This search determined the biaxial strain in the (0001) plane at which the density of Pt6Si2Ge (P31m) equalled 16.131 g/cm³ within 0.005 g/cm³, using PBEsol in VASP. Only the settings 0, +0.75, +1.5 and +2.25 % were open to calculation.

Starting at +1.5 %, the calculation returned 16.163 g/cm³.

The result up to this point was too high. Because stretching a crystal usually lowers its density, the setting was changed to +2.25 %. This gave 16.130 g/cm³.

This met the tolerance, and the search stopped after two runs.